The question addressed by these LDA calculations in VASP is at which pressure the minimum direct gap of CF4 (C2/c) equals 9.52 eV, within a tolerance of 0.05 eV. Before these calculations, all structures were relaxed with HSE06+D3. Runs can be performed at 0, 2, 4, 6 and 8 GPa, and at no settings in between.

Starting from 0 GPa, the first result is 9.11 eV. The opening run sat at one end of the available settings, and the value it produced was too low. The remaining candidates all lie on one side, so 4 GPa comes next. Its result is 9.74 eV. According to a straight line through the previous two runs, the target lies at about 2.6 GPa. At 2 GPa, the setting closest to this, the calculation gives 9.50 eV. The value is close enough to the target, and the search ends after three runs.